We want the pressure that brings the lattice parameter c of TaSiC2 (P3m1) to 16.214 Å, to within 0.010 Å. Calculations with PBEsol in VASP are used to find it. The available settings are 0, 1.5, 3 and 6 GPa. Calculations at any other setting cannot be requested.

At 1.5 GPa, the first calculation gives 16.292 Å. The current value is too high. Since pressure usually shortens the lattice parameters, the next setting has to lie on the side that corrects this, which is 3 GPa. It gives 16.256 Å. The linear estimate from the last two runs is about 4.8 GPa, so the next run is at 6 GPa, the nearest available setting. It gives 16.186 Å. No available setting meets the tolerance. The neighbouring settings 3 GPa and 6 GPa bracket the target of 16.214 Å, yet both miss it. Of these, 6 GPa comes closest with 16.186 Å. Interpolating linearly between their results puts the target at about 4.8 GPa.